## Determination of the pressure at which ZrO (P-62m) reaches a target volume per atom

Objective: find the pressure at which the volume per atom of ZrO (P-62m) reaches 12.36 Å³ within 0.05 Å³. Each run is a PBEsol calculation in SIESTA 5.4.2. Runs are available only at the following settings: 0, 5, 10, 15 and 20 GPa.

Starting at 0 GPa, the result is 12.66 Å³. As pressure lowers the volume per atom, a value that is too high indicates on which side to continue. The next run uses 10 GPa and yields 12.13 Å³. From a linear estimate the target lies at about 5.7 GPa. At 5 GPa, the nearest available setting, the value is 12.38 Å³. The result agrees with the target of 12.36 Å³ within the tolerance. The search is complete after three runs.